**A search over films that contain copper for a chosen work function**

Our goal is a crystal with a work function of 3.93 eV, within 0.04 eV, among 11 films that contain copper. With PBEsol in GPAW, we calculate one candidate at a time until we find one.

Earlier calculations already give the mean nearest-neighbour distance for each candidate, as listed in the following table.

| candidate | crystal structure | film | mean nearest-neighbour distance (Å) |
|---|---|---|---|
| Al4CuRu(11-20) | R-3m | 8.2 Å | 2.458 |
| ZnCu(10-10) | R-3m | 3.8 Å | 2.482 |
| TiAl2Cu(110) | P4/mmm | 6.0 Å | 2.595 |
| TiCuMo2(010) | – | 9 Å, Cu at the surface | 2.552 |
| CoCu(0001) | – | 8 Å, Cu at the surface | 2.419 |
| Al2Cu2Ir(0001) | – | 10 Å, Ir at the surface | 2.421 |
| Al2Cu(101) | I4/mcm | 11.3 Å | 2.497 |
| CuSnO2(100) | P4/nmm | 7.7 Å | 2.014 |
| Mg2CuAu(110) | – | 9 Å, Cu at the surface | 2.696 |
| CrCuS2(11-20) | R3m | 5.2 Å | 2.238 |
| Hf4CuAg(100) | C2/m | 5.7 Å | 2.775 |

Among films that contain copper, earlier results show that the work function is mostly smaller when the mean nearest-neighbour distance is larger, which gives us a sensible order in which to test the candidates.

The first candidate is CuSnO2(100), and the calculation gives 4.63 eV.

Since we are above the target, the next candidate should have a larger mean nearest-neighbour distance. We choose CoCu(0001), whose mean nearest-neighbour distance is 2.419 Å, and get 5.08 eV.

Contrary to the rule of thumb, CoCu(0001) takes us further from the target. Clearly the mean nearest-neighbour distance does not decide everything, and the search goes on. Since we are above the target, the next candidate should have a larger mean nearest-neighbour distance. We choose Hf4CuAg(100), whose mean nearest-neighbour distance is 2.775 Å, and get 3.94 eV.

The search among the crystals is complete, since this one meets the target of 3.93 eV.